This search looks for the biaxial strain in the (001) plane at which Ba2TaRuO6 (P4/mmm) reaches a mean nearest-neighbour distance of 2.191 Å, within 0.001 Å. I ran the calculations with PET-OMat-S in UPET. Only the settings 0, +1, +2 and +3 % are open to me for calculations.

At 0 %, the first result was 2.171 Å.

So far the result is too low. It is known that stretching a crystal usually moves its atoms apart. On that basis I continued with +2 %, which gave 2.191 Å. The result lies within the tolerance of the target, so no further runs are needed.